Which biaxial strain in the (11-20) plane gives the wanted minimum direct gap for Mg2PBr (R3m)

To find the biaxial strain in the (11-20) plane that gives Mg2PBr (R3m) a minimum direct gap of 1.13 eV (within 0.01 eV), I ran GPAW 26.7.0 with HSE06@PBE at several settings. I didn't relax the structures with the method used here. They had been relaxed with PBE beforehand. The calculations can only be done at -3, -2, -1 and 0 %, so those are the values to pick from.

At 0 %, the result was 1.18 eV. The value from the first run was too high, and that run already used an extreme setting. So the search can only go one way. -1 % comes next and gives 1.13 eV. This lies within the tolerance of the target. The search took two runs.